Biaxial strain in the (0001) plane as a means to set the in-plane stress of ZnHgSe2 (R3m)

This search seeks the biaxial strain in the (0001) plane at which the in-plane stress of ZnHgSe2 (R3m) equals -1.120 GPa within 0.200 GPa, computed with Stillinger-Weber in LAMMPS 22 Jul 2025. The accessible settings are restricted to -2, -1, +1 and +2 %.

Starting at -2 % gives -2.240 GPa. Because more stretching needs more tensile stress, a value that is too low points to +1 %. It gives 1.104 GPa. From a straight line through the last two points, the target lies near -1.0 %. The run at -1 %, closest to it, yields -1.136 GPa. With this result within tolerance, the search for -1.120 GPa ends.